Screening films with (100) faces for a target ionisation energy

This memo reports a search among 9 films with (100) faces for one with an ionisation energy of 6.879 eV, to within 0.080 eV. Candidates are calculated one after another with RPBE using SIESTA 5.4.2. Prior to the calculations, each structure was relaxed with PBE. Known values of the band gap, from earlier calculations, are as follows.

| candidate | crystal structure | film | band gap (eV) |
|---|---|---|---|
| SiO2(100) | C222_1 | 8.8 Å | 2.63 |
| LiGeBO4(100) | I-4 | 4.6 Å | 3.85 |
| Al4GaAs5(100) | Imm2 | 6.1 Å | 0.36 |
| ZrO2(100) | Pca2_1 | 13.3 Å | 3.64 |
| Al5As4P(100) | Imm2 | 8.0 Å | 1.30 |
| SnSiO4(100) | P-42_1m | 9.1 Å | 1.76 |
| KMgAs(100) | P4/nmm | 9.2 Å | 1.11 |
| Ga2In3As2P3(100) | Imm2 | 4.1 Å | 1.38 |
| YTaO4(100) | P2_1 | 15.5 Å | 3.00 |

For films with (100) faces, earlier results link a larger band gap to a higher ionisation energy in most cases. The choice of candidates follows that trend. A first calculation for Ga2In3As2P3(100) returns 4.993 eV. Next, YTaO4(100), picked for its larger band gap of 3.00 eV because the last value was too low. It returns 6.397 eV. On a linear estimate, the target corresponds to a band gap of about 3.56 eV. Running ZrO2(100), the closest remaining candidate at 3.64 eV, gives 6.900 eV. Target of 6.879 eV met. This crystal is the one the search was after.